For NbAlAs2Br2 (single layer), a band gap of 1.17 eV is wanted, within 0.01 eV. The biaxial strain in its plane that gives it is found from HSE06@PBE calculations in GPAW 26.7.0. For the structures, an earlier relaxation with PBEsol was used. The runs are limited to -1.6, -0.8, 0, +0.8 and +1.6 %.

The search is started at 0 %. The result is 1.09 eV.

The value is too low. Which way to go cannot be told from one run. A second run at -1.6 % gives 0.87 eV.

The last two runs are joined by a straight line. It meets the target at about +0.58 %. At +0.8 %, the nearest setting, 1.13 eV is found.

The last step went the right way, but not far enough. So +1.6 % is tried, further on. It gives 1.17 eV.

This lies within the tolerance of the target. The search is finished after four runs.

The following table shows all runs described so far. Earlier runs are placed first.

```
strain (%)  band gap (eV)
0                    1.09
-1.6                 0.87
0.8                  1.13
1.6                  1.17
```